Setting the mean nearest-neighbour distance of TiAlNi2 (Heusler) with the biaxial strain in the (001) plane: a worked example

We want the mean nearest-neighbour distance of TiAlNi2 (Heusler) to equal 2.5288 Å, within 0.0009 Å. The setting we vary is the biaxial strain in the (001) plane. Each run is a PBEsol calculation in Quantum ESPRESSO. Only the following settings can be chosen for a run: -1.6, -0.8, 0, +0.8 and +1.6 %.

Let us start with 0 %. The result is 2.5227 Å.

The current value is too low. Here the physics helps, since stretching a crystal usually moves its atoms apart. The next setting is therefore +1.6 %. It gives 2.5338 Å.

Draw a straight line through the last two runs. It reaches the target at about +0.88 %. The nearest available setting is +0.8 %, which gives 2.5284 Å.

The result is close enough to the target of 2.5288 Å. We can stop the search now.